The density of MgFe4NiO8 (R3m) as a function of biaxial strain in the (0001) plane

The question here is which biaxial strain in the (0001) plane gives MgFe4NiO8 (R3m) a density of 4.701 g/cm³, within 0.010 g/cm³, and we settled it with MACE-MPA-0 calculations in MACE. Calculations are available only at -2.4, -1.6, -0.8 and 0 %, so the answer is limited to these settings.

A first calculation at -0.8 % yields 4.633 g/cm³. It is known that stretching a crystal usually lowers its density. As the value so far is too low, the search turned to -2.4 %, where the result was 4.730 g/cm³. By a linear estimate from the last two results the target lies near -1.92 %, so the next run was at -1.6 %, the closest available, giving 4.681 g/cm³. Since the target of 4.701 g/cm³ lies between the results for -2.4 % and -1.6 %, which are neighbours among the available settings, and neither is within the tolerance, the search finds no suitable setting. The best is -1.6 % with 4.681 g/cm³. A straight line through both results meets the target near -1.93 %.